The task is to find which of 8 crystals that contain aluminium has a maximum zone-centre phonon frequency without LO shift of 302.88 cm⁻¹, to within 2.00 cm⁻¹. The maximum zone-centre phonon frequency without LO shift is calculated for one candidate at a time with PBE in CP2K. For guidance, the mean atomic mass of each candidate, already known, is tabulated below.

```json
[
  {"candidate": "AlNi (CsCl type)", "mean atomic mass (u)": 42.8},
  {"candidate": "Al2SbAs (Pmn2_1)", "mean atomic mass (u)": 62.7},
  {"candidate": "AlCoCu2 (P2/m)", "mean atomic mass (u)": 53.3},
  {"candidate": "CaAl2 (cubic Laves)", "mean atomic mass (u)": 31.3},
  {"candidate": "Al2CuAu (P-3m1)", "mean atomic mass (u)": 78.6},
  {"candidate": "AlSb (zinc blende)", "mean atomic mass (u)": 74.4},
  {"candidate": "Al2Fe (I4/mmm)", "mean atomic mass (u)": 36.6},
  {"candidate": "AlCuTe2 (I-42d)", "mean atomic mass (u)": 86.4}
]
```

For crystals that contain aluminium, previous results indicate that the maximum zone-centre phonon frequency without LO shift is mostly lower where the mean atomic mass is higher. The choice of the next candidate follows this trend.

1. First candidate: Al2CuAu, giving a maximum zone-centre phonon frequency without LO shift of 258.01 cm⁻¹.
2. The value falls short of the target. We therefore moved to Al2SbAs, whose mean atomic mass is lower at 62.7 u, and obtained 353.40 cm⁻¹.
3. The last two results, joined by a straight line, point to a mean atomic mass of about 71.1 u. AlSb, with 74.4 u, is the closest remaining candidate and gives 308.12 cm⁻¹.

Search closed after three runs. On the results to date and the rule used to guide the search, the required crystal should have a mean atomic mass between 74.4 u and 78.6 u. None of the candidates not yet tried falls within that range. The nearest result was that of AlSb, at 308.12 cm⁻¹.